## Finding the pressure at which NbC (rock salt) reaches the wanted mean nearest-neighbour distance

I wanted to find the pressure at which NbC (rock salt) has a mean nearest-neighbour distance of 2.245 Å (tolerance 0.001 Å), so I ran GPAW with RPBE at several settings. I can't choose the setting freely. The runs can be done at 0, 1.5, 3 and 4.5 GPa and at no other values.

The first calculation was at 0 GPa. It came out at 2.249 Å.

The last result was too high, and since pressure usually brings the atoms closer together, 1.5 GPa was the sensible next setting. That run gave 2.245 Å. This meets the target of 2.245 Å within the tolerance, and I ended the search after two runs.